Finding the share of Te replaced by Se that gives HfTeS (single layer) a chosen band gap

The task is to find the share of Te replaced by Se at which HfTeS (single layer) has a band gap of 0.202 eV. A result within 0.030 eV counts. We use rev-vdW-DF2 in VASP. All structures had already been relaxed with r2SCAN. The calculations here used those structures. The available settings are 25, 50, 75 and 100 %. No values in between can be computed here.

We start at 75 %. The result is 0.577 eV. That is too high. One run does not tell us which way to go. So we make a second run, at 25 %. It gives 0.188 eV. That meets the tolerance. No further runs are needed.